Problem: which of 13 crystals that contain titanium has a formation energy of −2.52 eV/atom, within 0.10 eV/atom? The formation energy is calculated with PBE in SIESTA, one candidate at a time. For each candidate, the mean atomic mass is already available:

| candidate | structure | mean atomic mass (u) |
|---|---|---|
| TiCo2Sn | Heusler | 71 |
| BaSrTi2O6 | Pm | 42 |
| TiAlAgRu | I-4m2 | 71 |
| Ti2Pd3 | Cmcm | 83 |
| ZrHf2Ti2N5 | Cm | 61 |
| TiGeN2 | R-3m | 37 |
| TiTa2NbC4 | Cm | 69 |
| Ti2ZnPd | P4mm | 67 |
| Zr4Ti2NbMoSi8 | Cm | 55 |
| TiWC | R3m | 81 |
| ZrTiSi2O8 | I-4m2 | 27 |
| Hf2TiO6 | Immm | 56 |
| Ti6CrSiC4 | P-6m2 | 35 |

In earlier results for crystals that contain titanium, the mean atomic mass and the formation energy mostly rise together: a higher mean atomic mass, a higher formation energy. This trend guides the search among the candidates. First candidate: TiGeN2, with −0.71 eV/atom. To lower the result, ZrTiSi2O8 is taken next, with a lower mean atomic mass of 27 u. It gives −2.92 eV/atom. Fitting a straight line to the last two results gives a mean atomic mass of roughly 29 u. Of those left, Ti6CrSiC4 (35 u) is nearest, and its value is −0.72 eV/atom. The search ends without a match. From the results so far and the rule that guided the search, the wanted crystal should have a mean atomic mass between 27 u and 35 u, but none of the untried candidates falls in that interval. The closest result was that of ZrTiSi2O8, at −2.92 eV/atom.